Target: a volume per atom of 11.3 Å³, within 0.5 Å³, among 9 crystals that contain magnesium. Candidates are calculated one at a time with PBEsol+D3(BJ) in GPAW. The mean atomic mass of each candidate is already known:

```
candidate    structure  mean atomic mass (u)
MgS           wurtzite                  28.2
MgS        zinc blende                  28.2
MgBr2        CdI2 type                  61.4
Mg5Ge            F-43m                  32.4
MgAl2Ge2         P-3m1                  44.7
MgO2              R-3m                  18.8
MgCdS2          P4/mmm                  50.2
MgB2            P6/mmm                  15.3
MgAl2C2          P-3m1                  20.5
```

Guide for the choice: in earlier results on crystals that contain magnesium, those with a higher mean atomic mass mostly had a larger volume per atom. Starting with Mg5Ge, the calculation gives 22.5 Å³. Above target. MgB2, whose mean atomic mass is lower at 15.3 u, gives 9.2 Å³. From a straight line through the last two points, the target corresponds to a mean atomic mass of about 18.0 u. MgO2, at 18.8 u, comes nearest among those left and yields 9.9 Å³. That is too low. Next comes a crystal with a higher mean atomic mass: MgAl2C2, at 20.5 u. It gives 11.1 Å³. This crystal matches the target of 11.3 Å³. The search ends after four runs.